Among 15 crystals that contain nitrogen, we look for one with a density of 5.36 g/cm³, to within 0.10 g/cm³. Each candidate is calculated in turn with MACE-MPA-0, using MACE.

The table below lists the known mean atomic mass of each candidate.

```
candidate         mean atomic mass (u)
Ti3AlN (Pm-3m)                    36.9
AlIn2P2N (Pm)                     55.4
Y2ScInN4 (I-4m2)                  49.2
Al5GaN6 (P31m)                    24.1
YSc3Al2N6 (C2/m)                  30.1
YScAl2N4 (Cmmm)                   30.5
Ga3InAsN3 (Amm2)                  55.1
SrSn6N8 (Imm2)                    60.8
ZrTiCrN3 (Imm2)                   38.9
MgScNO (P4/mmm)                   24.8
YSc2GaN4 (R-3m)                   38.1
Sc3InN4 (I4/mmm)                  38.2
Nb2RuN3 (P-3m1)                   54.8
Ga3In2N5 (R3m)                    50.9
YSc2AlN4 (P2/m)                   32.7
```

For crystals that contain nitrogen, earlier results suggest that where the mean atomic mass is higher, the density is mostly higher as well. That points us toward the next candidate.

1. First we calculate Y2ScInN4 and obtain 6.05 g/cm³.
2. We are above the target, so we move to a lower mean atomic mass and take ZrTiCrN3 (38.9 u). The result is 6.33 g/cm³.
3. The result for ZrTiCrN3 moved away from the target, against the rule of thumb, so the mean atomic mass is not all that counts. We continue with the search. Since the value is too high, we pick a candidate with a lower mean atomic mass. That is YSc3Al2N6, at 30.1 u, which yields 4.46 g/cm³.
4. A straight line through the last two results puts the target at a mean atomic mass of about 34.3 u. Of the remaining candidates, YSc2AlN4 comes nearest (32.7 u), and it gives 4.67 g/cm³.
5. The straight line through the two most recent results meets the target at a mean atomic mass near 41.2 u. So Sc3InN4 is next, at 38.2 u, and it gives 5.38 g/cm³.

That settles it: Sc3InN4, at 5.38 g/cm³, meets the target after five runs.